We search 10 crystals that contain gallium for a maximum zone-centre phonon frequency without LO shift of 764 cm⁻¹, within 20 cm⁻¹. Candidates are calculated one by one with PBEsol in the unnamed code.

Each candidate's bulk modulus, taken from earlier calculations:

```
candidate     structure  bulk modulus (GPa)
LiGaSeS      I2_12_12_1               42.43
AlGa4N5             R3m              191.03
GaFe6Ge2          P-62m              169.61
ZnGa2SnN4         I-42m              167.49
Ga2BSbAs2          P3m1               77.86
AlGa2Au3O6         C2/m              180.36
Ga5SbAs4           Imm2               64.38
Ga3SbAs2           P3m1               61.31
GaInSb2            C222               57.49
AlGa2In2As5       I-4m2               63.67
```

Among crystals that contain gallium, those with a higher bulk modulus mostly have a higher maximum zone-centre phonon frequency without LO shift, according to earlier results. The search follows this.

1. First comes ZnGa2SnN4, with a result of 653 cm⁻¹.
2. The result falls short of the target, so a higher bulk modulus is needed. AlGa4N5 has 191.03 GPa and gives 772 cm⁻¹.

This crystal fits. No further candidate is needed.